Aim: the biaxial strain in the (110) plane that brings the maximum zone-centre phonon frequency without LO shift of CsCaCl3 (cubic perovskite) to 295.40 cm⁻¹, within 3.00 cm⁻¹. Method: PBE in the unnamed code. The protocol allows runs at -3, -1.5, 0, +1.5 and +3 % and at no other settings.

My first calculation is at 0 %, with a result of 235.82 cm⁻¹.

This is too low. With only one run, I cannot tell which way to go, so I try −3 % next. It gives 294.08 cm⁻¹.

That meets the target of 295.40 cm⁻¹ within the tolerance, and the search ends after two runs.